**Crystals that contain barium: picking one by its mean nearest-neighbour distance**

We have 14 crystals that contain barium and want one whose mean nearest-neighbour distance is 2.95 Å, give or take 0.03 Å. We calculate the mean nearest-neighbour distance for one candidate after another with PBEsol in VASP.

For each candidate, the mean atomic mass is already known. Here it is:

| candidate | mean atomic mass (u) |
|---|---|
| BaSr3S6 (Imm2) | 59 |
| BaZrHfPbO6 (Pmmm) | 71 |
| Ba2SrSeO6 (R-3) | 54 |
| BaLaAg10 (Pmmm) | 113 |
| BaAg2Se2 (P-3m1) | 102 |
| BaMnAu2 (P4/mmm) | 147 |
| Ba2SrHf3O9 (Cmmm) | 69 |
| BaSrHfSnO6 (P4_2/mmc) | 62 |
| Ba3ZrTi2S9 (P4mm) | 59 |
| Ba2SnPbO6 (P4/mmm) | 70 |
| BaSr2Ge3O9 (P4/mmm) | 45 |
| Ba2Ca2Cu3HgO8 (P4/mmm) | 55 |
| Ba3Zr2NbO9 (P4/mmm) | 55 |
| Ba3GeO5 (I4/mcm) | 63 |

If we look at earlier results for crystals that contain barium, a higher mean atomic mass mostly comes with a larger mean nearest-neighbour distance. We choose the next candidate with that in mind. We begin with Ba2SrHf3O9 and get 2.23 Å. That is too low, so we pick a crystal with a higher mean atomic mass: BaMnAu2, at 147 u, which gives 2.93 Å. This crystal fits 2.95 Å, and the search ends here after two runs.